For MnFe2 (Fmmm), the aim is a Fermi velocity of 3.27 ×10⁵ m/s, within 0.02 ×10⁵ m/s. The question is what biaxial strain in the (001) plane gets there, and PBEsol calculations in Quantum ESPRESSO 7.5 answer it. Here the choice is restricted: a run can be set up at -4.5, -3, -1.5 and 0 %, but nowhere else.

At 0 %, the starting point, the result is 2.98 ×10⁵ m/s. With the first run at a limit of the range and its value too low, the remaining candidates all lie on one side. Trying -1.5 % next gives 3.14 ×10⁵ m/s. A straight line through the last two runs reaches the target at about -2.7 %. The nearest available setting is -3 %, which gives 3.26 ×10⁵ m/s. This lands close enough to the target of 3.27 ×10⁵ m/s, and the search stops there.